Finding the biaxial strain in the (001) plane at which GaN (zinc blende) reaches a target density

At what biaxial strain in the (001) plane is the density of GaN (zinc blende) equal to 6.04 g/cm³, within 0.01 g/cm³? We answer with CHGNet 0.3.0 runs in the chgnet package. We may compute the crystal at -2.4, -1.2, 0, +1.2 and +2.4 % and at no other setting.

We begin at 0 % and obtain 5.96 g/cm³. With the value too low and given that stretching a crystal usually lowers its density, the search moves to -1.2 %. Result: 6.00 g/cm³.

A linear estimate gives about -2.4 %. The nearest setting that can be run is -2.4 %. It gives 6.04 g/cm³. This lies within the tolerance, so the search ends after three runs.